At which strain along [100] under uniaxial stress does the density of Hf2Au (I4/mmm) come to 14.957 g/cm³, within 0.006 g/cm³? This is answered by PET-OMat-S calculations carried out in UPET 0.3.1. Calculations can be carried out only at -2.25, -1.5, -0.75 and 0 %.

The calculation at 0 % yields 14.918 g/cm³. It is known that stretching a crystal usually lowers its density. With the current value too low, -1.5 % was therefore chosen next, and 14.995 g/cm³ was obtained.

A straight line through the last two runs reaches the target at about -0.76 %. The nearest available setting is -0.75 %, which gives 14.956 g/cm³. The target of 14.957 g/cm³ is thus met within the tolerance, and the search is concluded after three runs.